Task: find which of 9 crystals of three elements has a minimum direct gap of 4.865 eV, within 0.200 eV. Minimum direct gap calculated one candidate at a time with r2SCAN in VASP.

Known mean atomic mass for all candidates:

```
candidate,structure,mean atomic mass (u)
LaY3O6,P3m1,50.2
HfSi3S8,C2/m,43.3
Y2MgTe4,P-6m2,101.8
K5NaTe3,P-62m,66.8
SiGeO4,I-4m2,27.5
CuAgI2,I4/mcm,106.3
In2SeS,Pmn2_1,85.2
HfSiO4,P2,45.1
Zr2TiO6,I4/mmm,36.3
```

For crystals of three elements, earlier results give a trend: where the mean atomic mass is higher, the minimum direct gap is mostly smaller. The choice of candidates follows this.

The first candidate, Y2MgTe4, gives 1.360 eV.

This is too low, so the next candidate has a lower mean atomic mass: LaY3O6, with 50.2 u. It gives 4.796 eV.

This is the crystal sought. Search closed.